For SnTe (rock salt), the biaxial strain in the (0001) plane is varied until the volume per atom is 31.757 Å³ within 0.030 Å³. Each run is a PBEsol calculation in VASP. Calculations are available at 0, +0.75, +1.5 and +2.25 % and at no other settings.

Run one is at 0 % and gives 31.102 Å³. Current result too low, and stretching a crystal usually gives it more volume, so the search moves to +0.75 %. Result: 31.325 Å³. Following a straight line through the last two runs, about +2.20 % should hit the target. At +2.25 %, the nearest setting available, the result is 31.772 Å³. The search ends with this run, as the result lies within the tolerance.